The search covers 13 crystals that contain zirconium and stops at one whose density is 3.18 g/cm³, within 0.10 g/cm³. Calculations use MACE-MPA-0 in MACE 0.3.16, one candidate per run.

Already known for every candidate is the mean atomic mass, listed here:

| candidate | mean atomic mass (u) |
|---|---|
| Zr3Ge3N8 (R3) | 43.12 |
| ZrGe (Pnma) | 81.93 |
| ZrNb2Pb3O9 (P4mm) | 69.51 |
| ZrTiV2O8 (P1) | 30.75 |
| Zr2HfPb3O9 (Pm) | 75.10 |
| ZrGeO4 (I-4m2) | 37.98 |
| ZrHfTi2N4 (Pmm2) | 52.68 |
| BaSrZr2O6 (Cmcm) | 50.34 |
| Na2ZrAlBO6 (R3m) | 24.64 |
| ZrV (CsCl type) | 71.08 |
| Zr2SnPbO6 (Pmm2) | 60.44 |
| ZrHf2GeO8 (Amm2) | 54.07 |
| ZrTiGe (I4/mmm) | 70.57 |

In crystals that contain zirconium, the density is mostly higher when the mean atomic mass is higher, as earlier results show. The search uses this trend to pick candidates.

For Zr2HfPb3O9, the first candidate, the result is 8.29 g/cm³. The result lies above the target. Next is Na2ZrAlBO6, whose mean atomic mass of 24.64 u is lower, and the calculation gives 3.14 g/cm³. With this value inside the tolerance, the crystal is the one sought, and the workflow finishes after two runs.